Using PBEsol in VASP 6.6.1, we vary the share of Ca replaced by Sr for Ca3BiN (Pm-3m) until its mean nearest-neighbour distance comes to 2.733 Å, within 0.005 Å. Runs are possible only at the following settings: 0, 33.3, 66.7, 83.3 and 100 %.

The search begins with a run at 100 %, which gives 2.804 Å.

Starting from an extreme setting gave a value that is too high. That leaves settings on one side only, and the next run, with 66.7 %, gives 2.723 Å.

Since the target falls between the runs at 66.7 % and 100 %, the next run is at 83.3 %, in between. The result is 2.747 Å.

The search stops without a setting that hits 2.733 Å within the tolerance. The results for the neighbouring settings 66.7 % and 83.3 % bracket the target, and 66.7 % is the closer of the two, at 2.723 Å. A linear estimate places the target at roughly 74 %.